**The mean nearest-neighbour distance of YScO3 (P3m1) as a function of strain along [1-100] under uniaxial stress**

This section reports on a search for the strain along [1-100] under uniaxial stress at which YScO3 (P3m1) attains a mean nearest-neighbour distance of 2.126 Å, with a tolerance of 0.001 Å. All runs use PBEsol in VASP 6.6.1. It should be noted that results can be obtained only at -3, -2, -1 and 0 %.

The initial run was made at 0 % and produced 2.153 Å. Because stretching a crystal usually moves its atoms apart, a value that is too high indicates which side of the range to pursue. The run at -2 % was chosen on that basis and yields 2.141 Å. The direction of the last step was correct, but its size was not sufficient. Proceeding further to -3 % gave 2.126 Å. The tolerance is met, and the search is accordingly closed.